### FeNiPd (Imm2): density of states near the Fermi level against thickness of a film with (010) faces

This section determines, by BLYP calculations in SIESTA, the thickness of a film with (010) faces that brings the density of states near the Fermi level of FeNiPd (Imm2) to 1.02 states/eV per atom within 0.01 states/eV per atom. All calculations use structures previously relaxed with PBEsol. Runs can be performed at 3.5, 5.3, 7 and 8.8 Å, and at no other setting.

A first calculation at 3.5 Å returns 1.24 states/eV per atom. With 5.3 Å, the next run gives 1.16 states/eV per atom. This setting was chosen because the first run, made at the outermost available setting, gave a value above the target, which leaves settings on one side only. The previous step did not go far enough, so the setting is moved on in the same direction, to 8.8 Å. This gives 1.02 states/eV per atom. The deviation from 1.02 states/eV per atom is within the tolerance. The search is complete after three runs.

The table gives every run in order of execution.

```
thickness (Å),DOS within 0.2 eV of the Fermi level (states/eV per atom)
3.5,1.24
5.3,1.16
8.8,1.02
```